## The biaxial strain in the (0001) plane at which Ti3WC4 (R-3m) reaches a target mean nearest-neighbour distance

The question here is which biaxial strain in the (0001) plane gives Ti3WC4 (R-3m) a mean nearest-neighbour distance of 2.1171 Å, within 0.0020 Å. We calculate the mean nearest-neighbour distance with GFN1-xTB, using tblite 0.8.0. Our runs are limited to the settings -2, -1, 0, +1 and +2 %.

We begin with a run at 0 %, which gives 2.1091 Å. The current value is too low, and stretching a crystal usually moves its atoms apart. The next setting is therefore +2 %. It returns 2.1255 Å. A straight line through the last two runs reaches the target at about +1.0 %. The nearest available setting is +1 %, which gives 2.1170 Å. The search stops here, with three runs in total, because this value matches 2.1171 Å closely enough.